For TiNbAlC (P-3m1), the strain along [1-100] under uniaxial stress giving a mean nearest-neighbour distance of 2.2873 Å, within 0.0005 Å, is located through LDA calculations in Quantum ESPRESSO 7.5. The available settings are limited to -1.2, 0, +1.2 and +2.4 %. No other values can be run.

Run 1 is at 0 %: 2.2966 Å.

Stretching a crystal usually moves its atoms apart. As the value is too high, -1.2 % is the next setting to try. It gives 2.2875 Å.

With this result inside the tolerance, the search ends. It took two runs.